Here I look among 11 films with (010) faces for one with an electron affinity of 4.64 eV within 0.06 eV, calculating each candidate in turn with r2SCAN in VASP.

Earlier calculations give the band gap of each candidate, as listed below.

| candidate | crystal structure | film | band gap (eV) |
|---|---|---|---|
| MgZnO2(010) | C2/m | 7.5 Å | 1.33 |
| Ga4Sb3As(010) | Cm | 6.4 Å | 0.28 |
| Pb5Se2S3(010) | Immm | 12.2 Å | 1.56 |
| AlGaInP3(010) | Cm | 7.9 Å | 1.70 |
| BaSnS2(010) | P2_1/c | 12.5 Å | 2.31 |
| In5Sb2AsP2(010) | Cm | 8.7 Å | 1.27 |
| Al3As2P(010) | Imm2 | 11.9 Å | 1.46 |
| AlGaS3(010) | Cc | 6.4 Å | 2.60 |
| HfO2(010) | Pca2_1 | 10.0 Å | 4.09 |
| V2O5(010) | Pmmn | 17.4 Å | 1.24 |
| IrAs2(010) | P2_1/c | 6.1 Å | 0.56 |

In earlier results for films with (010) faces, the electron affinity is mostly smaller when the band gap is larger. This tells me which candidate to try.

1. The first candidate is Pb5Se2S3(010). Its electron affinity is 3.06 eV.
2. The result is below the target. Next I try Ga4Sb3As(010), whose band gap is smaller (0.28 eV), and obtain 4.63 eV.

This crystal meets the requirement, and the search ends.